Picking out a crystal with the right density of states near the Fermi level from crystals that contain titanium

Here we search among 9 crystals that contain titanium for a density of states near the Fermi level of 0.804 states/eV per atom. A result within 0.020 states/eV per atom counts as a match. We calculate the candidates one after another with PBE in the unnamed plane-wave code. Here are the candidates together with their mean nearest-neighbour distances, taken from earlier calculations.

| candidate | mean nearest-neighbour distance (Å) |
|---|---|
| ZrTiInN (P-6m2) | 2.3959 |
| Ti2Ga3 (P4/m) | 2.6610 |
| Ti4CrFe2Co (R3m) | 2.5525 |
| TiSi2 (fluorite) | 2.5756 |
| TiTaRu2Si4 (P2/m) | 2.5001 |
| TiW (Cmmm) | 2.7470 |
| ZrHfTi2Si4 (Pmmm) | 2.6967 |
| TiW2N3 (I4/mmm) | 2.1118 |
| Sr2TiRuO6 (I4/m) | 2.1074 |

Among crystals that contain titanium, a larger mean nearest-neighbour distance mostly goes together with a higher density of states near the Fermi level, as earlier results show. This gives us a useful hint for choosing the next candidate.

The first candidate is TiTaRu2Si4. Its density of states near the Fermi level comes out as 0.522 states/eV per atom.

Too low. So the next pick has a larger mean nearest-neighbour distance. ZrHfTi2Si4, with 2.6967 Å, gives 0.547 states/eV per atom.

Too low, so next comes TiW with a larger mean nearest-neighbour distance of 2.7470 Å, giving 1.409 states/eV per atom.

The search has now run its course without finding the crystal it was looking for. Based on the results and the rule we followed, the mean nearest-neighbour distance of that crystal should lie between 2.6967 Å and 2.7470 Å. The remaining candidates all lie outside this range. For reference, the closest result was that of ZrHfTi2Si4, at 0.547 states/eV per atom.